The search described below seeks the biaxial strain in the (001) plane at which SiPb2Se4 (P2_1/c) has a minimum direct gap of 2.10 eV, within 0.02 eV, with every run done with HSE06@PBE in GPAW 26.7.0. The calculations start from structures that had already been relaxed with PBEsol. Runs are available at -1.5, -0.75, 0, +0.75 and +1.5 % and at no other settings, which means the setting in question can only be one of these.

The initial run is made at 0 % and gives 2.03 eV. Being too low, this value calls for a second run to settle the direction, made at +1.5 % and giving 2.19 eV.

A linear estimate from the last two results places the target near +0.66 %. The closest setting available is +0.75 %, where the value is 2.11 eV. Since the value is within the tolerance, the search ends at this run, having used three runs in total.

Taken together, the runs described above are summarized below in the order of their execution.

| strain (%) | minimum direct gap (eV) |
|---|---|
| 0 | 2.03 |
| 1.5 | 2.19 |
| 0.75 | 2.11 |